## The pressure that gives In12CuAg2Au (Pmm2) a chosen volume per atom

For In12CuAg2Au (Pmm2), the volume per atom depends on pressure. The aim is a value of 23.64 Å³, within 0.04 Å³. The calculations are done with r2SCAN in VASP. The settings at which a calculation may be performed are restricted to 0, 0.5, 1 and 2 GPa.

The first result is 24.47 Å³. It comes from the run at 0 GPa. So far the result was too high. It is known that pressure lowers the volume per atom. That pointed to 0.5 GPa as the next setting. The run gave 24.24 Å³. A linear estimate from the last two runs points to about 1.80 GPa. The run at 2 GPa is the nearest possible. Its value is 23.62 Å³. The target is 23.64 Å³, and this is within the tolerance. We stop here.